This report follows a search among 11 crystals that contain lithium. The target is a band gap of 0.493 eV within 0.100 eV, and we calculate each candidate with LDA in SIESTA.

The following table collects the formation energy of the candidates from earlier calculations.

```
candidate   structure  formation energy (eV/atom)
LiScCo4Se8      F-43m                      -0.494
NaLi3S2         Pn-3m                      -1.364
Li4I3Cl          P3m1                      -1.652
LiNb2AgO6          R3                      -2.577
RbLi2PbSe4       I4mm                      -0.890
LiAg3Pt2H4         C2                      -0.152
NaLi5P2          P3m1                      -0.669
LiAgPtSn        F-43m                      -0.442
NaLiS2       P6_3/mmc                      -1.090
Li4Cr3NiO8       R-3m                      -2.192
Na7LiS4         P-43m                      -1.244
```

Among crystals that contain lithium, a higher formation energy mostly goes with a smaller band gap, according to earlier results. The search uses this to pick candidates.

1. The first candidate is LiAg3Pt2H4, and its band gap comes out at 0.000 eV.
2. The last value lies below the target, so the next candidate needs a lower formation energy. We choose LiAgPtSn (-0.442 eV/atom), which gives 0.000 eV.
3. Too low. We therefore turn to NaLi5P2, whose formation energy is lower at -0.669 eV/atom, and obtain 0.802 eV.
4. The linear estimate through the last two points is a formation energy of -0.582 eV/atom. The nearest candidate still open is LiScCo4Se8, with -0.494 eV/atom. The result is 0.425 eV.

The result identifies this crystal as the one sought, which completes the search.